Which of 12 crystals of space group C2/m that contain oxygen has a Debye temperature of 863.37 K, within 10.00 K? To answer this, MACE-MPA-0 calculations are run in MACE on one candidate after another.

The table below lists the candidates together with their mean atomic mass, which is already known.

\begin{tabular}{lr}
\hline
candidate & mean atomic mass (u) \\
\hline
LaY5Ta2O14 & 53.15 \\
Ru3PbO8 & 53.20 \\
GaBiO3 & 65.34 \\
Y2O3 & 45.16 \\
NbO2 & 41.63 \\
Al4SiO8 & 20.31 \\
Ca10ZnCdO12 & 32.11 \\
Cs2CuAuO2 & 93.06 \\
Ge3PbO8 & 46.09 \\
In4SiO8 & 47.34 \\
YScSi2O7 & 27.46 \\
Ga2In2SiO8 & 40.40 \\
\hline
\end{tabular}

The choice was guided by a trend seen in earlier results for crystals of space group C2/m that contain oxygen, namely that a higher mean atomic mass mostly comes with a lower Debye temperature.

Starting with In4SiO8, the calculated Debye temperature is 365.70 K. With the result too low, Al4SiO8 is chosen next for its lower mean atomic mass of 20.31 u. It gives 863.38 K. This value meets the target within the tolerance, so this crystal is the one being looked for.